## Finding a crystal with a set density among crystals with the wurtzite structure

The task is to find which of 9 crystals with the wurtzite structure has a density of 3.2 g/cm³, within 0.1 g/cm³. The density is calculated one candidate at a time with SevenNet-0 in SevenNet. The mean atomic mass of every candidate was known beforehand. Here it is:

| candidate | mean atomic mass (u) |
|---|---|
| AlN | 20.49 |
| AlSb | 74.37 |
| MgSe | 51.64 |
| MnTe | 91.27 |
| InC | 63.42 |
| GaSb | 95.74 |
| InSb | 118.29 |
| BP | 20.89 |
| InAs | 94.87 |

The choice is guided by earlier results for crystals with the wurtzite structure: in those, a higher mean atomic mass mostly came with a higher density. Starting with InAs, the calculated density is 5.3 g/cm³. The value is too high. Going to a lower mean atomic mass leads to BP at 20.89 u, which gives 3.0 g/cm³. That is too low, so the next candidate should have a higher mean atomic mass: MgSe, with a mean atomic mass of 51.64 u. It gives 3.2 g/cm³. This is close enough to the target of 3.2 g/cm³, so the search ends here, after three runs.